This section searches for the share of Pb replaced by Sn at which CaPb3 (Cu3Au type) has a density of 7.5 g/cm³, within 0.2 g/cm³. The runs use PBEsol in VASP. At present, the runs are limited to 0, 33.3, 66.7 and 100 %.

The search opens with a run at 33.3 %, which gives 8.5 g/cm³. One run cannot show the direction, and this one came out too high. The next run, at 66.7 %, gives 7.5 g/cm³. This is within the tolerance, so the search ends here.